Goal: a lattice parameter c of 8.6353 Å for In2SeS (R3m), within 0.0090 Å, by adjusting the share of Se replaced by Te. All runs use PBE+D3(BJ) in GPAW. Runs are possible at 0, 33.3, 66.7 and 100 %, and at no settings outside this list.

I start at 0 %, which gives 8.4552 Å. Run one was made at the extreme setting and fell short of the target. With the remaining settings all on one side, 66.7 % came next. Its result was 8.6163 Å.

The last step went the right way but not far enough, so I run further on at 100 %. It gives 8.6407 Å. This result is close enough to the target of 8.6353 Å, and I end the search after three runs. By interpolation between runs, the setting for exactly 8.6353 Å is about 92.6 %.